**Target transverse speed of sound among crystals of two elements**

Among 10 crystals of two elements, one with a transverse speed of sound of 4.850 km/s, within 0.100 km/s, was sought. Each candidate was calculated in turn with PBE in VASP.

Values of the volume per atom from earlier calculations are given below for all candidates.

<table>
<tr><th>candidate</th><th>structure</th><th>volume per atom (Å³)</th></tr>
<tr><td>Li3N</td><td>P6/mmm</td><td>11.06</td></tr>
<tr><td>HfAl</td><td>P4/mmm</td><td>18.84</td></tr>
<tr><td>LaZn</td><td>CsCl type</td><td>26.65</td></tr>
<tr><td>InP</td><td>WC type</td><td>22.08</td></tr>
<tr><td>Li3P</td><td>Fm-3m</td><td>13.04</td></tr>
<tr><td>MnF2</td><td>P4_2/mnm</td><td>13.48</td></tr>
<tr><td>TaMo</td><td>Cmmm</td><td>16.90</td></tr>
<tr><td>AlAs</td><td>zinc blende</td><td>23.54</td></tr>
<tr><td>TlCl</td><td>zinc blende</td><td>46.65</td></tr>
<tr><td>NbZn2</td><td>cubic Laves</td><td>15.16</td></tr>
</table>

Among crystals of two elements, earlier results had shown that the transverse speed of sound was mostly lower where the volume per atom was larger. The candidates were picked with this in mind.

1. Li3N came first and gave a transverse speed of sound of 5.144 km/s.
2. The value was above the target. A larger volume per atom was needed, and MnF2, at 13.48 Å³, gave 2.689 km/s.
3. From the last two results, a linear estimate placed the target near a volume per atom of 11.35 Å³. The candidate closest to this, Li3P with 13.04 Å³, gave 4.787 km/s.

This crystal met the target within the tolerance, so the search ended here.